We look for an electron affinity of 3.90 eV, within 0.05 eV, among 11 films that contain arsenic. The candidates are calculated one after the other with HSE06@PBE, run in GPAW. The crystal structures were relaxed beforehand with PBEsol, a different method from the one used for these values.

The band gap of each candidate has been calculated before. These results are collected below.

| candidate | crystal structure | film | band gap (eV) |
|---|---|---|---|
| Ga2AsP(11-20) | R3m | 5.9 Å | 0.9 |
| Al2InAs3(11-20) | P3m1 | 6.2 Å | 1.0 |
| Al5AsP4(100) | I-4 | 13.1 Å | 1.0 |
| Ga2AsN(010) | Cm | 5.3 Å | 2.0 |
| K2Be2AsP(11-20) | P-6m2 | 7.6 Å | 2.3 |
| Al3Ga2As2P3(010) | Cm | 7.8 Å | 1.9 |
| AlGa3In2As6(10-10) | P31m | 12.3 Å | 1.6 |
| AlIn2As3(010) | Imm2 | 18.9 Å | 1.4 |
| Ga3As2P(100) | Pmn2_1 | 4.0 Å | 2.3 |
| In2AsP(11-20) | P3m1 | 4.2 Å | 2.5 |
| AlInAs2(11-20) | R3m | 4.2 Å | 2.4 |

A trend from earlier results guides the choice. Among films that contain arsenic, those whose band gap is larger mostly have an electron affinity that is smaller. First in line is Ga2AsP(11-20). The calculated electron affinity is 4.69 eV. The value is above the target. We therefore choose AlIn2As3(010), which has a larger band gap of 1.4 eV, and obtain 3.88 eV. That value is near enough to the target, and we stop here with this crystal.